Let's find, for TaCu3Se4 (P-43m), the share of Se replaced by S at which the density is 6.268 g/cm³, allowing 0.060 g/cm³ either way. The calculations are done with r2SCAN in the unnamed plane-wave code. Our options for the calculation are 0, 25, 50, 75 and 100 %. Any answer has to be one of these.

At 75 %, the first calculation comes out at 5.354 g/cm³. Too low, then. With a single point there's no telling which direction helps, so we try 100 % and get 5.008 g/cm³. A linear estimate from the last two runs points to about 9 %. Taking the nearest available setting, 0 %, we get 6.274 g/cm³. Close enough to 6.268 g/cm³, and the search ends after three runs.